The aim is a formation energy of −0.43 eV/atom (within 0.04 eV/atom) among 15 crystals that contain aluminium. r2SCAN calculations in VASP 6.6.1 treat one candidate at a time. Earlier calculations give the volume per atom of each candidate, as listed below.

```
candidate      structure  volume per atom (Å³)
Al2In4Sb3P3           Cm                  28.1
AlSbAs2            P-4m2                  27.7
Al3Cu2Pt            Fmm2                  14.0
YAl4Ni3            Im-3m                  14.9
Sc3Al3GaB5N12       P31m                   9.5
Al3GaPN3              Pm                  12.7
TiAl2             I4/mmm                  16.0
AlGaInSb2P        C222_1                  27.8
HfNb3Al2C2          P3m1                  14.9
Al3Ru               R-3m                  15.0
YScAl2O6            Imm2                   9.8
Al4CuRu             C2/m                  13.8
AlGaIn2As2P2        Cmm2                  24.2
Mg5ZnAl4N8            P1                  11.0
Ti3Al3C5        P6_3/mmc                  10.6
```

Within crystals that contain aluminium, previous results link a larger volume per atom mostly to a higher formation energy. The next candidate is chosen with this in mind.

First in line is Al3Ru, with a formation energy of −0.26 eV/atom. Since the value is too high, Al4CuRu is tried next, having a smaller volume per atom of 13.8 Å³. It yields −0.41 eV/atom. With this, the crystal sought is found after two runs.